Screen of crystals that contain oxygen by effective electron mass

This section looks for a crystal among 11 crystals that contain oxygen whose effective electron mass is 0.34 mₑ, within 0.02 mₑ. Candidates are calculated one after another with WC in FLEUR MaX-R8.1. All structures were first relaxed with r2SCAN, and these relaxed structures were used here.

Each candidate's minimum direct gap comes from earlier calculations and is shown in the following table.

| candidate | structure | minimum direct gap (eV) |
|---|---|---|
| TiSnPb2O6 | P4/mmm | 2.282 |
| LaLuO3 | P-6m2 | 2.102 |
| ZrO2 | P4_2/nmc | 4.101 |
| Sr2AlSbO6 | Fm-3m | 2.279 |
| TiO2 | P4_2/nmc | 2.525 |
| ScAlO3 | R-3c | 3.988 |
| Sr2HfSiO6 | Fm-3m | 4.267 |
| K3BrO | Pm-3m | 0.969 |
| CaZnO2 | P-4m2 | 1.824 |
| Li3BrO | Pm-3m | 4.329 |
| Mg2ZrTiO6 | P4/mmm | 1.014 |

Earlier results for crystals that contain oxygen show that those with a larger minimum direct gap mostly have a larger effective electron mass. This guides the choice of candidates.

The first candidate is Li3BrO, and its effective electron mass comes out as 0.40 mₑ.

Too high. The search turns to Sr2HfSiO6, whose minimum direct gap of 4.267 eV is smaller, and finds 0.69 mₑ.

The result for Sr2HfSiO6 moved away from the target, against the rule of thumb, so minimum direct gap is not all that counts. The search goes on. With the result too high, ScAlO3 follows, having a smaller minimum direct gap of 3.988 eV. It gives 2.16 mₑ.

This does not fit the rule of thumb: the result for ScAlO3 is further from the target, showing that minimum direct gap alone does not settle it. The search continues. With the result too high, K3BrO follows, having a smaller minimum direct gap of 0.969 eV. It gives 0.35 mₑ.

That makes it the crystal sought, and the search stops after four runs.